This search goes through 11 crystals of two elements to find a shear modulus of 21.4 GPa, within 4.0 GPa. One candidate is calculated at a time, using rVV10 in the unnamed plane-wave code.

Known values of the volume per atom, from earlier calculations, are listed for each candidate below.

| candidate | volume per atom (Å³) |
|---|---|
| Bi2Te3 (R3m) | 36.63 |
| CO2 (Cmce) | 13.99 |
| BAs (zinc blende) | 14.12 |
| GeSe (R-3m) | 25.30 |
| BN (P-6m2) | 9.09 |
| Al2Se5 (C2/m) | 25.70 |
| Ta5Te2 (I4/mmm) | 21.94 |
| PdS2 (Pbca) | 19.78 |
| SnTe (Pnma) | 34.10 |
| Se2C (Cmce) | 27.77 |
| YCu (CsCl type) | 21.16 |

For crystals of two elements, earlier results show that the shear modulus is mostly lower where the volume per atom is larger. This helps in choosing which candidate to try.

First comes Bi2Te3, with a shear modulus of 15.2 GPa.

Since the value is too low, SnTe is chosen next for its smaller volume per atom, 34.10 Å³. It gives 11.3 GPa.

The value for SnTe moved the wrong way. The rule of thumb based on the volume per atom is only a guide, and the search continues. Since the value is too low, Al2Se5 is chosen next for its smaller volume per atom, 25.70 Å³. It gives 13.7 GPa.

The result is below the target. A crystal with a smaller volume per atom is next, GeSe at 25.30 Å³, and it gives 19.7 GPa.

This crystal is the one that was looked for, and the search ends after four runs.